This search sought the strain along [001] under uniaxial stress giving MnCoNi6 (P4/mmm) a uniaxial stress of -2.64 GPa, within 0.30 GPa. All runs used MEAM with LAMMPS 22 Jul 2025. Runs were possible only at -2, -1, +1 and +2 %.

The search started at -1 %, which gave -1.41 GPa. It is known that more stretching needs more tensile stress. Because the current value was too high, -2 % was chosen next. It gave -2.79 GPa.

The result fell inside the tolerance, so no further runs were made. The search took two runs. Between the runs, -2.64 GPa itself corresponded to about -1.89 %, by interpolation.